Setting the volume per atom of Cs2HfS3 (P2_1/m) through the strain along [001] under uniaxial stress

The aim here is to find the strain along [001] under uniaxial stress at which Cs2HfS3 (P2_1/m) has a volume per atom of 28.44 Å³, within 0.02 Å³, using PBEsol calculations in VASP. The workflow supports runs at the following settings only: -2.25, -1.5, -0.75 and 0 %.

We start at 0 %, which gives 28.48 Å³. Because stretching a crystal usually gives it more volume and the current value is too high, the workflow selects −0.75 % as the next setting. It returns 28.38 Å³. Between −0.75 % and 0 %, which are neighbours among the available settings, the result passes through 28.44 Å³ without either run landing within the tolerance. The closest result is 28.48 Å³, from 0 %. Interpolating linearly gives an estimate of about −0.30 %.